## Selecting from crystals that contain strontium for a required band gap

We look for a crystal with a band gap of 8.61 eV, give or take 0.20 eV, among 12 crystals that contain strontium. Each candidate is calculated in turn with PBE0 in VASP. All structures used here were first relaxed with PBE.

Each candidate's mean atomic mass is already available and is shown in the table.

| candidate | mean atomic mass (u) |
|---|---|
| Sr2TiSnO6 (I4/m) | 43.78 |
| Sr3SnO (Pm-3m) | 79.51 |
| K5Sr2Bi3 (I4/mmm) | 99.77 |
| BaSrTi2O6 (P4/mmm) | 41.67 |
| BaSrHfTiO6 (Pmmm) | 54.73 |
| SrLi3ScTe4 (P-43m) | 73.76 |
| SrMgF4 (P4/mmm) | 31.32 |
| BaSrHfTiO6 (F-43m) | 54.73 |
| Sr2ZrTiO6 (I4/m) | 41.03 |
| Sr3SbN (Pm-3m) | 79.73 |
| Sr2HfTiO6 (I4/m) | 49.76 |
| Ba3Sr3Sn2S2 (P-4m2) | 97.64 |

In crystals that contain strontium, as earlier results show, the band gap mostly decreases as the mean atomic mass becomes higher. This served as our guide in the search.

For BaSrHfTiO6 (F-43m), the first candidate, the calculated band gap is 4.61 eV. The last result falls short, so we go to Sr2ZrTiO6, where the mean atomic mass is lower (41.03 u). The calculation gives 4.81 eV. The result is below the target. We therefore pick SrMgF4, whose mean atomic mass is lower at 31.32 u, and obtain 8.52 eV. This is within the tolerance of the target value, so this crystal is the one we wanted and no further candidates need to be checked.